The task is to determine the pressure that brings the density of Y2AlBN4 (Cm) to 4.41 g/cm³ ± 0.02 g/cm³, by calculations with PBE in VASP. Only the settings 0, 2.5, 5, 7.5 and 10 GPa can be computed.

Run one is made at 2.5 GPa and gives 4.32 g/cm³. The value so far is too low. Since pressure raises the density, the next setting is 5 GPa. It gives 4.42 g/cm³. With the target at 4.41 g/cm³, the result falls within the tolerance. The search therefore stops.